# A screen of crystals that contain zinc for a chosen effective electron mass

Here the aim was an effective electron mass of 0.10 mₑ, within 0.01 mₑ, among 11 crystals that contain zinc. Each candidate was calculated in turn at the AM05 level in SIESTA.

Below, the candidates are listed together with their band gap, taken from earlier calculations.

| candidate | structure | band gap (eV) |
|---|---|---|
| Mg3ZnTe3Se | R3m | 1.945 |
| Mg3Zn5O8 | Pm | 1.432 |
| Mg3ZnSi2O8 | R-3m | 3.606 |
| MgZnSe2 | P6_3mc | 1.721 |
| MgZn4O5 | I-4m2 | 1.244 |
| Mg4ZnCdO6 | P-3m1 | 2.227 |
| InGaZnO4 | R3m | 1.242 |
| Mg2Zn2Te2SeS | Pm | 1.280 |
| MgZnO2 | P4/mmm | 1.640 |
| ZnCd3Te3Se | R3m | 0.532 |
| Zn4SiS6 | Cc | 1.708 |

The choice of the next candidate was based on earlier results for crystals that contain zinc, in which a larger band gap mostly accompanies a larger effective electron mass.

1. With Mg3Zn5O8 as the first candidate, the effective electron mass is 0.23 mₑ.
2. Being too high, the value calls for a smaller band gap. For InGaZnO4, with 1.242 eV, the result is 0.19 mₑ.
3. Following the linear estimate of about 0.815 eV for the band gap, the next candidate was ZnCd3Te3Se (0.532 eV), which yields 0.07 mₑ.

With the results in hand and the search rule applied, the wanted crystal is expected to have a band gap between 0.532 eV and 1.242 eV. Among the candidates not yet tried, none lies in that range, and the search therefore ends here. The closest value was found for ZnCd3Te3Se, namely 0.07 mₑ.